The goal is the number of layers at which ZrS2 (CdI2 type) has a minimum direct gap of 1.535 eV, to within 0.004 eV. Each run uses LDA in SIESTA. Before these calculations, each structure was relaxed with PBE+D3(BJ). Only 1, 2, 3 and 4 layers are open to calculation.

At 3 layers, the result is 1.479 eV.

The result lies below the target. Which way to move is not yet clear, so a second run follows at 1 layer. It gives 1.535 eV.

The target is 1.535 eV, and this result lies within the tolerance. We stop here.